**Finding the pressure that gives EuPd2Ge2 (P4/nmm) the wanted mean nearest-neighbour distance**

The question here is at which pressure the mean nearest-neighbour distance of EuPd2Ge2 (P4/nmm) reaches 2.6666 Å, within 0.0080 Å. I answer it with calculations using PBE in VASP. For reference, the settings that can be run are 0, 4, 8 and 12 GPa. Values in between cannot be computed directly.

The first run, at 8 GPa, gives 2.6136 Å. So far the result is too low. It is known that pressure usually brings the atoms closer together. That points to 0 GPa as the next setting, and it gives 2.6826 Å.

The target lies between the results at 0 GPa and 8 GPa, so the next run is at 4 GPa, between them. It gives 2.6445 Å. The search ends without a match. The target of 2.6666 Å lies between the results of 0 GPa and 4 GPa, which are neighbours among the available settings, yet both fall outside the tolerance. 0 GPa comes closest, at 2.6826 Å. Interpolating linearly between the two gives about 1.7 GPa for the target.